# Formation energy among crystals of three elements

Which of 15 crystals of three elements has a formation energy of -2.2746 eV/atom, within 0.0900 eV/atom? The formation energy is calculated with revPBE+D3(BJ) in VASP, one candidate at a time. The table lists the mean atomic mass of each candidate, which is already known:

```
candidate         mean atomic mass (u)
LiHF2 (R-3m)                        11
Al2SbAs (R3m)                       63
In3Sb2As (Imm2)                    110
In2AuSb3 (P-3m1)                   132
Al4AsP3 (P-43m)                     34
Bi2TeSe (P3m1)                     156
MgZn5O6 (P3m1)                      37
SrCa2F6 (P-3m1)                     31
SiGeO4 (P6_3mc)                     27
AlB5N6 (P-6m2)                      14
SiGe3O8 (P3m1)                      31
MgZnO2 (Pmn2_1)                     30
AlGaS3 (R-3)                        39
Ga3Sb2As (Imm2)                     88
GaInS3 (R-3)                        56
```

Earlier work on crystals of three elements links mean atomic mass to formation energy. A higher mean atomic mass mostly comes with a higher formation energy. The choice of candidates follows this. The search begins with SiGe3O8. The result is -1.6068 eV/atom. Above target. We move to a lower mean atomic mass and calculate LiHF2, at 11 u. This gives -2.2924 eV/atom. This crystal meets the target. No further candidates are needed.